Tuning the strain normal to the plane of Ti2SiGe3 (C222) by adjusting the biaxial strain in the (001) plane

At what biaxial strain in the (001) plane does the strain normal to the plane of Ti2SiGe3 (C222) reach 0.55 %, to within 0.07 %? Calculations with PBEsol in Quantum ESPRESSO answer the question. Any answer has to come from a short list, since runs are available at -2, -1, +1 and +2 % and nowhere in between.

At -1 %, the starting point, the result is 0.34 %.

At this point the value is too low. It is well established that a crystal that is stretched in a plane usually gets thinner across it, so -2 % is the sensible next step. It gives 0.69 %.

The search ends without a match. The target of 0.55 % lies between the results for -2 % and -1 %, which are neighbouring settings, but neither comes within the tolerance. The closer of the two is -2 %, at 0.69 %, and a straight line between the two results would reach the target at about -1.6 %.